**Worked exercise: setting the density of Be3HgSe2S2 (Pmm2) through the biaxial strain in the (010) plane**

The exercise asked at which biaxial strain in the (010) plane the density of Be3HgSe2S2 (Pmm2) reached 5.14 g/cm³, within 0.01 g/cm³. Calculations with PET-OMAD-S in UPET were used to answer it. Only -2, -1, 0, +1 and +2 % were open to calculation, so the answer had to be chosen from among these values.

The search started with a run at 0 %, which gave 5.21 g/cm³.

The result so far was too high. Since stretching a crystal usually lowers its density, the next run used +1 %, which gave 5.14 g/cm³.

This was within the tolerance of the target, and the search ended after two runs.